Finding the biaxial strain in its plane at which Mg2Cd2I5Cl3 (single layer) reaches a target band gap

We look for the biaxial strain in its plane that brings the band gap of Mg2Cd2I5Cl3 (single layer) to 2.304 eV (tolerance 0.010 eV), using PBE in VASP. All structures were relaxed with PBEsol before these calculations. Runs are possible only at 0, +1, +2 and +4 %.

The first run, at 0 %, gives 2.192 eV. The first run uses the setting at one end of the range and gives a value that is too low. Only settings on one side remain, so +2 % comes next. It gives 2.298 eV. With this result inside the tolerance, the search ends. It takes two runs in all.